Search among crystals that contain antimony for a set maximum zone-centre phonon frequency without LO shift

This memo tracks a search over 10 crystals that contain antimony. Target maximum zone-centre phonon frequency without LO shift: 367 cm⁻¹, within 20 cm⁻¹. Runs use PET-OMAD-S in UPET, one crystal at a time. Known mean atomic mass for all candidates:

```
candidate	mean atomic mass (u)
GaHgSbTe (R3m)	129.9
ScGe2Sb3Te4Se4 (Cm)	98.7
In3B4Sb4As3 (R3m)	78.5
Nb2SbAsO10 (Pm)	38.7
Ga2InSb2As (I-4m2)	95.5
Ga2InSb3 (I-4m2)	103.3
In7Au4Sb (P-43m)	142.8
Li3Sb (Fm-3m)	35.6
Sc6InB2Sb (P4/mmm)	52.8
AlGaIn2Sb4 (Pmm2)	101.7
```

Earlier results for crystals that contain antimony show that a higher mean atomic mass mostly goes with a lower maximum zone-centre phonon frequency without LO shift. This guides the choice.

The first run is on In3B4Sb4As3. It gives 609 cm⁻¹. The result is above target. We move to a higher mean atomic mass and pick Ga2InSb3 (103.3 u). Result: 206 cm⁻¹. By a straight line through the last two results, the target lies near 93.4 u in mean atomic mass. Ga2InSb2As is closest at 95.5 u. It gives 226 cm⁻¹. Search closed. Based on the results so far and the search rule, the target crystal should have a mean atomic mass between 78.5 u and 95.5 u. No untried candidate falls in that range. The closest result was that of Ga2InSb2As, at 226 cm⁻¹.